Calculations with PBE in the unnamed plane-wave code were used to find at which isotropic strain the band gap of CsPbI3 (cubic perovskite) came to 1.18 eV, within 0.01 eV. The available settings were limited to -4.98, -3.09, -2.87, -0.44, 0 and +0.24 %, and no runs were made at other values.

The search began at 0 %, where the calculation gave 1.48 eV. With the result too high and no direction yet known, the next run was placed at −2.87 %. It gave 1.20 eV. A linear estimate from the last two runs gave about −3.08 %, and the calculation was therefore made at −3.09 %, the nearest setting, yielding 1.18 eV. This lay within the tolerance, and no further settings were tried.

Each of the runs described above appears in the table below, in the order in which it was made.

\begin{tabular}{lr}
\hline
strain (\%) & band gap (eV) \\
\hline
0 & 1.48 \\
-2.87 & 1.20 \\
-3.09 & 1.18 \\
\hline
\end{tabular}